### Setting the minimum direct gap of MgTe2 (Pa-3) by varying the biaxial strain in the (111) plane

At which biaxial strain in the (111) plane does the minimum direct gap of MgTe2 (Pa-3) come to 1.356 eV, within 0.004 eV? This is determined with rSCAN in GPAW 26.7.0. The geometries were taken from an earlier relaxation with PBE. No settings other than -1.5, -0.75, 0, +0.75 and +1.5 % were considered in the runs.

The first calculation, at 0 %, results in 1.332 eV.

Too low a value is obtained, so a second run is made at +0.75 % to establish the direction. The result is 1.353 eV. The target is thus met within the tolerance after two runs.